### CdPbTeSe (R3m): lattice parameter c as a function of share of Se replaced by S

The question is at which share of Se replaced by S the lattice parameter c of CdPbTeSe (R3m) reaches 7.5183 Å, within 0.0030 Å. Calculations with SevenNet-0 in SevenNet answer it. Only the settings 0, 33.3, 66.7 and 100 % are available for runs.

The first run, at 66.7 %, gives 7.4826 Å. The target is higher. With one run only, the way to go is unclear. The next run is at 33.3 %. It gives 7.5004 Å. The last step fell short. Going on to 0 % gives 7.5199 Å. The tolerance is met. The search is complete after three runs. Interpolating between the runs gives about 2.7 % for exactly 7.5183 Å.

All runs described above appear in the following table. They are given in the order of execution.

```
share replaced (%)   c (Å)
66.7                7.4826
33.3                7.5004
0                   7.5199
```